To identify, among 11 crystals of space group P4/nbm, a crystal with a formation energy of −1.939 eV/atom to within 0.080 eV/atom, PBEsol calculations in the unnamed plane-wave code are carried out for one candidate after another. The table below lists the mean nearest-neighbour distance of each candidate, taken from calculations carried out previously.

```
candidate	mean nearest-neighbour distance (Å)
BiVO4	1.851
LaAl2BiO6	2.013
NiPdB	2.129
SrAlGaS4	2.385
YNbO4	1.959
LaLuAl2O6	1.973
SrCaRu2O6	2.060
YTaO4	1.966
LaTiAl2O6	1.945
LaScAl2O6	1.951
CsErS4	2.453
```

Earlier results for crystals of space group P4/nbm show that those with a larger mean nearest-neighbour distance mostly have a higher formation energy, and this guides the choice of candidate.

First in line is YNbO4, with a calculated formation energy of −3.237 eV/atom.

This is too low, so a crystal with a larger mean nearest-neighbour distance is taken next: NiPdB, whose mean nearest-neighbour distance is 2.129 Å. It gives −0.200 eV/atom.

A straight line through the last two results puts the target at a mean nearest-neighbour distance of about 2.032 Å. Of the remaining candidates, LaAl2BiO6 comes nearest (2.013 Å), and it gives −2.768 eV/atom.

A linear estimate places the target at a mean nearest-neighbour distance of about 2.050 Å, and the remaining candidate nearest to it is SrCaRu2O6, whose mean nearest-neighbour distance is 2.060 Å. Its result is −1.861 eV/atom.

The target of −1.939 eV/atom is matched to within the tolerance, and the search among the crystals stops here.